Here, 10 crystals with the rock-salt structure are candidates for a bulk modulus of 169 GPa, with a tolerance of 5 GPa. Their bulk moduli are calculated singly with optB86b-vdW, run in VASP, until one fits. Each candidate's mean nearest-neighbour distance is known from earlier work of this kind and is shown in the following table.

| candidate | mean nearest-neighbour distance (Å) |
|---|---|
| YP | 2.820 |
| VC | 2.071 |
| ZnO | 2.151 |
| YN | 2.439 |
| NbGe | 2.628 |
| YAs | 2.895 |
| YSb | 3.080 |
| TaGe | 2.624 |
| PbS | 2.976 |
| SnAs | 2.886 |

Previous results for crystals with the rock-salt structure reveal that the mean nearest-neighbour distance and the bulk modulus tend to move in opposite directions, those with a larger mean nearest-neighbour distance mostly having a lower bulk modulus. This helps to narrow the search.

1. The first calculation, for ZnO, yields 177 GPa.
2. With the value above the target, YN is chosen for its larger mean nearest-neighbour distance of 2.439 Å. Its result is 168 GPa.

This crystal fulfils the requirement, and no further candidates need to be examined.